To find out at which strain along a shortest lattice vector under uniaxial stress the effective hole mass of TiPt2Se4S2 (single layer) equals 0.325 mₑ to within 0.006 mₑ, a series of SCAN calculations was run in VASP. The crystal structures used here had already been relaxed with r2SCAN before these calculations were carried out. Only the settings -2, -1, 0, +1 and +2 % were available for the runs.

A first run was made at +2 % and gave 0.409 mₑ. Run one used an end setting and came out too high. That leaves settings on one side only. Next is 0 %, which gives 0.351 mₑ. Drawing a straight line through the last two results, the target would be reached at about -0.9 %. The closest setting available is -1 %, and it gives 0.326 mₑ. As this falls within the allowed deviation from 0.325 mₑ, the search stopped here, having taken three runs in total.